Crystals that contain tantalum screened for a prescribed formation energy

The aim is to identify which of 14 crystals that contain tantalum has a formation energy of −0.33 eV/atom within 0.05 eV/atom. Candidates are calculated one after another with PET-MAD-S 1.6 in UPET.

For each candidate, the mean nearest-neighbour distance obtained in earlier calculations is shown below.

```
candidate              mean nearest-neighbour distance (Å)
TaNb2C3 (P-3m1)                                       2.24
Hf2TaC3 (I4/mmm)                                      2.26
Ta3NbC4 (I4/mmm)                                      2.22
Ta3VB4 (Cm)                                           2.11
Ta4CN2 (I4/mmm)                                       2.17
Ta2Ga3 (P4/m)                                         2.64
TaW2Mo (Pmmm)                                         2.76
TaAl2WN4 (P3m1)                                       1.92
Ta5Nb (Pmmm)                                          2.76
Ta2Si2Ge3C (Cmm2)                                     2.24
TaIrGe (half-Heusler)                                 2.60
TaRu (CsCl type)                                      2.73
HfTa2CN2 (P3m1)                                       2.21
TiTaVWC2 (Pm)                                         2.10
```

The choice of candidates is guided by earlier results for crystals that contain tantalum, in which a larger mean nearest-neighbour distance mostly goes with a higher formation energy.

The first candidate is TaNb2C3, for which a formation energy of −0.71 eV/atom is obtained.

The last result falls short of the target. A candidate with a larger mean nearest-neighbour distance is therefore calculated: TaIrGe (2.60 Å), which yields −0.67 eV/atom.

This result is below the target, so a crystal with a larger mean nearest-neighbour distance is taken next: TaW2Mo, whose mean nearest-neighbour distance is 2.76 Å. It gives −0.09 eV/atom.

Drawing a straight line through the last two points, the target should sit near a mean nearest-neighbour distance of 2.69 Å. TaRu is nearest among those left, with 2.73 Å, and comes out at −0.35 eV/atom.

For TaRu, the calculated value of −0.35 eV/atom is sufficiently close to the target, so no further candidates are needed.